At what biaxial strain in the (001) plane does the mean nearest-neighbour distance of Pd2Pt2Si3Ge (Pm) reach 2.433 Å, within 0.001 Å? Calculations with PBEsol in VASP answer this. Each run must use one of the listed settings. These are -2, -1, 0, +1 and +2 %.

We start at 0 %. The result is 2.438 Å. Here the result is too high. It is known that stretching a crystal usually moves its atoms apart. Following this, we try -2 %. It yields 2.428 Å. Next comes a linear estimate. The last two runs point to about -1.0 %. At -1 %, the closest setting, the result is 2.433 Å. That is close enough to 2.433 Å. The search stops after three runs.

For reference, every run is listed below in sequence.

| strain (%) | mean nearest-neighbour distance (Å) |
|---|---|
| 0 | 2.438 |
| -2 | 2.428 |
| -1 | 2.433 |